Finding the pressure that gives NbVO5 (Cm) a target volume per atom

For NbVO5 (Cm), the volume per atom should come to 12.216 Å³, within 0.070 Å³. Calculations with PBE in CP2K determine the pressure needed. Calculations are available only at the following settings: 0, 4, 8, 12 and 16 GPa.

A first calculation at 12 GPa yields 12.485 Å³. So far the result is too high. It is known that pressure lowers the volume per atom. The search therefore continues with 16 GPa and obtains 12.226 Å³. This lies within the tolerance of the target, so the search ends after two runs.